At what biaxial strain in the (100) plane does HfNbPb2O6 (P4/mmm) reach a volume per atom of 14.51 Å³, to within 0.02 Å³? Calculations with CHGNet 0.3.0 in the chgnet package can settle this. For this one, runs can be done at 0, +0.75, +1.5 and +2.25 % and nowhere in between.

The first run, at +0.75 %, gives 14.26 Å³.

The value so far is too low. Since stretching a crystal usually gives it more volume, the next setting to try is +2.25 %, and that gives 14.52 Å³.

The run at +2.25 % gives 14.52 Å³, which meets the target of 14.51 Å³. In all, that was two runs.